## Crystals of space group P-4m2 that contain silver: looking for a given elastic constant C11

Out of 12 crystals of space group P-4m2 that contain silver, we want one whose elastic constant C11 comes to 175 GPa, with a tolerance of 4 GPa. The elastic constant C11 is computed with PET-OMat-S in UPET, one candidate after another.

The table below lists the formation energy of each candidate, taken from earlier calculations.

| candidate | formation energy (eV/atom) |
|---|---|
| V2AgSb3 | 0.0894 |
| Cu7Ag2Pt3 | −0.0720 |
| NiCuAg4Sn2 | −0.0009 |
| Cu7Ag2Pd3 | −0.0595 |
| AlAgTe2 | −0.3440 |
| La2AgAuSb4 | −0.7616 |
| In3AgAs2Te2 | −0.2594 |
| Cd3Cu7Ag2 | 0.0722 |
| LiAgSnSb2 | −0.1472 |
| Ni3Cu7Ag2 | 0.0906 |
| Ca2AgAuSb4 | −0.5089 |
| Sm2AgAuSb4 | −0.6823 |

Among crystals of space group P-4m2 that contain silver, a higher formation energy mostly goes with a higher elastic constant C11, according to earlier results. That helps us decide which candidate to try.

For La2AgAuSb4, the first crystal we try, the result is 105 GPa.

We are below the target. The next crystal, In3AgAs2Te2, has a higher formation energy (−0.2594 eV/atom) and gives 69 GPa.

The result for In3AgAs2Te2 breaks the rule of thumb, a reminder that the formation energy is not the only factor. The search continues. We are below the target. The next crystal, Ni3Cu7Ag2, has a higher formation energy (0.0906 eV/atom) and gives 176 GPa.

That matches the target within the tolerance, and the search ends with this crystal.